At which biaxial strain in the (0001) plane does the minimum direct gap of WS2 (P6_3/mmc) reach 2.102 eV, within 0.030 eV? Calculations with LDA in Quantum ESPRESSO answer this. Runs can only be done at -2, -1, 0, +1 and +2 %. Nothing in between is available.

At 0 %, the first calculation yields 1.874 eV. Too low so far, and one run alone gives no direction. At +2 %, the second run yields 1.606 eV.

The linear estimate from the last two runs puts the target near −1.7 %. We run at −2 %, the closest setting, and obtain 2.191 eV. A straight line through the last two runs reaches the target at about −1.4 %. The nearest available setting is −1 %, which gives 2.027 eV. The target lies between the results for −2 % and −1 %, two neighbouring settings, but neither result is within the tolerance. The closest is −1 %, with 2.027 eV. A straight line between the two results reaches 2.102 eV at about −1.5 %.